The question is which biaxial strain in the (010) plane brings the maximum atomic spin moment of FeAs (Pnma) to 1.89 μB, within 0.01 μB. Calculations with r2SCAN in VASP 6.6.1 answer it. These calculations start from structures relaxed with PBE. Runs are possible only at -2.4, -1.2, 0, +1.2 and +2.4 %.

At -2.4 %, the first result is 1.80 μB. The first setting lay at the edge of the range. The resulting value was too low. The search could only continue in one direction. It continued with -1.2 %. The value there is 1.84 μB. A straight line through the last two results points to roughly +0.3 %. The next run uses 0 %, the nearest setting. It yields 1.89 μB. The value falls inside the tolerance. The search took three runs in all.